The biaxial strain in the (100) plane at which Pt4Si3Ge (Pm) has an in-plane stress of 3.467 GPa (tolerance 0.400 GPa) is determined from a series of PET-OMat-S calculations with UPET 0.3.1. Calculations are available only at -2.4, -1.2, +1.2 and +2.4 %.

Starting at +1.2 %, the value obtained is 2.008 GPa.
It is known that more stretching needs more tensile stress. As the value so far is too low, the search continued with +2.4 %. The result was 3.586 GPa.
This meets the target within the tolerance. No further runs were made.